# Target strain normal to the plane for ZnS (P6_3mc) through adjustment of the biaxial strain in the (0001) plane

This section describes a search: at which biaxial strain in the (0001) plane does the strain normal to the plane of ZnS (P6_3mc) come to -0.943 %, within 0.100 %? The calculations were done with PET-MAD-S 1.6, using UPET. Only the settings -1.6, -0.8, +0.8 and +1.6 % can be computed, and the search is restricted to these values.

We start at +0.8 % and obtain -0.492 %. The result so far is too high, and a crystal that is stretched in a plane usually gets thinner across it. On that basis the search continues with +1.6 %, which returns -0.967 %. This is within the tolerance, so the search ends here. An interpolation between the runs suggests that exactly -0.943 % lies at about +1.560 %.